At what biaxial strain in the (0001) plane does the volume per atom of CoMo (R-3m) come to 13.15 Å³, within 0.03 Å³? To find out, calculations were run with PBE in the unnamed plane-wave code. Calculations are available only at the settings -1.5, -0.75, 0, +0.75 and +1.5 %.

The initial run is made at 0 % and gives 13.39 Å³. At this stage the value was too high. It is known that stretching a crystal usually gives it more volume. The search therefore turned to -0.75 %, and the result was 13.24 Å³. From the last two runs, a linear estimate puts the target at roughly -1.20 %. At -1.5 %, the nearest setting available, the result is 13.09 Å³. Although the target of 13.15 Å³ lies between the results for -1.5 % and -0.75 %, which are adjacent settings, neither result is within the tolerance. Of the two, -1.5 % comes closest, giving 13.09 Å³. Interpolating linearly between them, the target would be reached at about -1.20 %.